Finding the biaxial strain in the (001) plane that gives MnFeNi2 (Pmmm) a set maximum atomic spin moment

FLEUR calculations with LDA (VWN) guide the search. The target is a maximum atomic spin moment of 2.56 μB for MnFeNi2 (Pmmm), within 0.01 μB. We vary the biaxial strain in the (001) plane. The geometries are those relaxed with PBEsol, not with the method used for the values. Only a fixed set of settings is available: -2, -1, 0, +1 and +2 %.

We begin with 0 %. This gives 2.61 μB.
This is above the target. We do not yet know the direction, so a second run at −2 % follows. It yields 2.51 μB.
Fit a straight line to the last two points. It predicts the target at about −1.0 %. At −1 %, the nearest setting, we obtain 2.56 μB.
The result is within the tolerance, so no further run is needed.